The question here: at what pressure does the change in volume per atom of NiPtSi2 (Pmn2_1) reach -6.0 %, within 0.2 %? We answer it with PET-OMat-S calculations in UPET. Only the settings 3, 6, 9 and 12 GPa can actually be computed here.

Our first calculation is at 9 GPa, and it gives -4.6 %.

The value is too high, and one run alone does not show the direction, so we add a run at 6 GPa. Result: -3.2 %.

A straight line through the last two runs reaches the target at about 12.0 GPa. The nearest available setting is 12 GPa, and it gives -5.9 %.

That meets the target, so we stop after three runs.